To find the pressure that brings the volume per atom of Ba2TaBiO6 (P4/mmm) to 16.0 Å³, within a tolerance of 0.1 Å³, a sequence of PBE calculations was run with VASP 6.6.1. Because runs can be performed only at 0, 4, 8 and 16 GPa, the discussion that follows is confined to these settings.

At 8 GPa, the initial calculation yields 15.3 Å³.

The result so far was too low, and since pressure lowers the volume per atom, the next run used 0 GPa, which gave 16.2 Å³.

The values at 0 GPa and 8 GPa fall on either side of the target, which leads to a calculation at 4 GPa between them, with the result 15.7 Å³.

The search ended without a suitable setting. The target of 16.0 Å³ lies between the results for 0 GPa and 4 GPa, which are neighbours among the available settings, but neither falls within the tolerance. The closer of the two is 0 GPa, with 16.2 Å³, and a straight line between the two results reaches the target at about 1.6 GPa.